Problem: at which share of Zn replaced by Mg does the lattice parameter a of ZnSe (zinc blende) reach 5.8049 Å, within 0.0100 Å? We answer this with calculations using PET-MAD-S 1.6 in UPET 0.3.1. The allowed settings are 0, 25, 50, 75 and 100 %, and no others.

Step 1: run at 25 %. The value is 5.7347 Å. The value falls short of the target. We do not yet know the direction of change, so a second run is made at 0 %. The result is 5.6653 Å. From the last two points, a straight line predicts the target at roughly 50 %. We choose 50 %, which is closest. The result is 5.8066 Å. The result agrees with the target 5.8049 Å within the tolerance. We stop after three runs.